Search of crystals that contain sulfur for a target maximum zone-centre phonon frequency without LO shift

Which of 10 crystals that contain sulfur has a maximum zone-centre phonon frequency without LO shift of 491.34 cm⁻¹ within 8.00 cm⁻¹? Candidates are calculated one at a time with MACE-MPA-0 in MACE.

The candidates and their known mean atomic mass values are as follows.

```
candidate    structure  mean atomic mass (u)
La2FeSnS6        Fm-3m                 64.47
Fe2SbAsS2           Pc                 62.08
Pb5Te2SeS2        I4mm                143.43
MgSnS3              Cm                 47.84
AlPS4              I-4                 31.03
Na4OsSN2        P4/mmm                 42.78
HfWS4              I-4                 81.76
Cd2Sn4Se3S3       P2/m                 86.06
VSnS4             Imma                 49.65
Hf3TiS8           Pmm2                 69.98
```

Within crystals that contain sulfur, earlier results link a higher mean atomic mass to a lower maximum zone-centre phonon frequency without LO shift in most cases. The selection relies on this.

First run: VSnS4, giving 309.06 cm⁻¹. The result is below the target, so the next candidate has a lower mean atomic mass: AlPS4, at 31.03 u. It gives 487.23 cm⁻¹. This crystal meets the target of 491.34 cm⁻¹ within tolerance. The search ends after two runs.